**Finding the wanted band gap among crystals of space group Cm**

Using PBE in Quantum ESPRESSO 7.5, we calculate the band gap of 11 crystals of space group Cm one at a time until one lies within 0.060 eV of 1.056 eV. Each candidate's mean atomic mass is already available. The table lists it.

```
candidate     mean atomic mass (u)
Ga2B2PN3                      29.3
Si4Ge4SnC                     53.4
Al2GaIn2As4P                  68.4
AlInP2                        50.9
In4As3P                       89.4
Cd6Te3Se2S                   103.9
Cu4AgRh                       77.5
MnFe4Ni11                     57.7
Si10GeSn                      39.3
YSc2In3N6                     50.6
Pd3Rh3Bi5Sb                  149.6
```

Earlier results for crystals of space group Cm suggest a rule. Those with a higher mean atomic mass mostly show a smaller band gap, and this steers the choice.

First we calculate Pd3Rh3Bi5Sb: the band gap is 0.000 eV. This is too low, so the next candidate has a lower mean atomic mass: In4As3P, with 89.4 u. It gives 0.000 eV. The result falls short of the target. We pick a crystal with a lower mean atomic mass, Ga2B2PN3 at 29.3 u, and obtain 1.071 eV. This crystal is the one that was looked for, and the search ends.